We search 12 crystals that contain gallium for a band gap of 1.2 eV, within 0.1 eV, calculating one candidate at a time with PBE+D3(BJ) in CP2K. We take the crystal structures as relaxed beforehand with PBEsol, and compute everything here on top of them. The mean atomic mass is known for each crystal, and we list it below:

| candidate | structure | mean atomic mass (u) |
|---|---|---|
| GaAu6Sb | Pmm2 | 172 |
| Ga4InAs5 | I-4 | 77 |
| GaCu2BS4 | I-4 | 42 |
| GaIn3Sb4 | P3m1 | 113 |
| GaB3P4 | P-43m | 28 |
| GaAlSb2 | Cm | 85 |
| Al2GaInO6 | R3 | 33 |
| LiGaAu | half-Heusler | 91 |
| AlGa4SbAs3P | Cm | 68 |
| GaInP2 | Pmn2_1 | 62 |
| Al2Ga2Bi2Se9 | Pbam | 88 |
| Al2Ga2Bi2S9 | Pbam | 60 |

We lean on a trend from earlier results. In crystals that contain gallium, the ones with a higher mean atomic mass mostly show a smaller band gap, and that tells us where to look.

Our first calculation, for Ga4InAs5, gives a band gap of 0.2 eV. Too low. We move to a lower mean atomic mass and take Al2GaInO6, whose mean atomic mass is 33 u. It gives 3.1 eV. We take a linear estimate through the last two results: a mean atomic mass of about 62 u. The best match left is GaInP2, at 62 u, which gives 1.0 eV. A straight line through the last two results puts the target at a mean atomic mass of about 59 u. Of the crystals left, Al2Ga2Bi2S9 comes nearest, at 60 u, and gives 1.2 eV. That is the one we want, so we stop the search after four runs.